**Finding a crystal with a given density among crystals of space group P4/mmm that contain bromine**

Which of 12 crystals of space group P4/mmm that contain bromine has a density of 3.973 g/cm³, within 0.050 g/cm³? To answer this, the density of one candidate after another is calculated with PET-OMat-S+D3(BJ) in UPET 0.3.1.

The mean atomic mass is already known for each candidate and is listed in the following table.

| candidate | mean atomic mass (u) |
|---|---|
| CsPbBrCl2 | 98.18 |
| CsNaPb2Br6 | 104.97 |
| Cs2SnPbBr6 | 107.12 |
| CsPbBr2Cl | 107.07 |
| Rb2SnPbBr6 | 97.63 |
| CsRbSn2Br6 | 93.52 |
| RbKIBr | 82.84 |
| Rb2ScAgBr6 | 80.32 |
| K2SrH2Br2 | 46.81 |
| KAgBr2 | 76.69 |
| CsCaBrCl2 | 64.76 |
| CsRbPb2Br6 | 111.22 |

The search is guided by a trend seen in earlier results for crystals of space group P4/mmm that contain bromine, where a higher mean atomic mass mostly comes with a higher density.

The search starts with RbKIBr. Its calculated density is 3.242 g/cm³. The result lies below the target, so the next choice is CsPbBr2Cl, with a higher mean atomic mass of 107.07 u. This gives 4.461 g/cm³. A straight line through the last two results puts the target at a mean atomic mass of about 97.37 u. Of the crystals left, Rb2SnPbBr6 comes nearest (97.63 u), and it gives 4.044 g/cm³. The value is above the target. The next candidate therefore has a lower mean atomic mass: CsRbSn2Br6, at 93.52 u, gives 3.961 g/cm³. The result falls within the tolerance, so this crystal is the one sought, found after four runs.